## Which share of Lu replaced by Al gives LuYO3 (P3m1) the right density

At which share of Lu replaced by Al does LuYO3 (P3m1) reach a density of 4.2 g/cm³, within 0.2 g/cm³? We answer that by running PBE calculations in GPAW 26.7.0. We can only run it at 0, 33.3, 66.7 and 100 %, so those are the settings to pick from.

Starting at 0 %, we get 7.7 g/cm³. Here the first run already used the outermost setting and landed too high. With only one side left to try, we take 33.3 %, and the result is 6.6 g/cm³.

We're getting closer, but we need to go further. At 66.7 % we get 5.5 g/cm³. The last step went the right way but not far enough, so we go further, to 100 %. That gives 4.3 g/cm³. This is close enough to 4.2 g/cm³, within the tolerance, so the search is done after four runs.